At which thickness of a film with (101) faces does the electron affinity of BeO (P4_2/mnm) come to 0.939 eV, within 0.010 eV? I tried to answer this with PBEsol calculations in GPAW. The structures themselves come from an earlier relaxation with HSE06. Only the following settings could be computed: 4.6, 7, 9.3 and 11.6 Å.

I began with 4.6 Å, which gives 1.127 eV. At the edge of the available range, the first setting gives a value above the target. The search is thus restricted to one side. Setting 7 Å is tried next and yields 0.997 eV. The last step helped but was not enough. Going on to 9.3 Å, I obtained 0.941 eV. That is close enough to the target of 0.939 eV, so the search ends after three runs.